Using mBEEF in VASP 6.6.1, I search for the pressure at which the lattice parameter c of BaSnO3 (R-3) equals 16.5827 Å, within 0.0900 Å. For this question, I am limited to 0, 5, 10, 15 and 20 GPa.

A run at 20 GPa comes first, and it yields 15.7636 Å. My result is too low at this point. Since pressure usually shortens the lattice parameters, the next setting should be 15 GPa. It gives 16.1389 Å.

From the last two runs, a straight line suggests about 9.1 GPa. I take 10 GPa, the nearest available setting, which gives 16.6023 Å. The result is close enough to the target, so I end the search after three runs.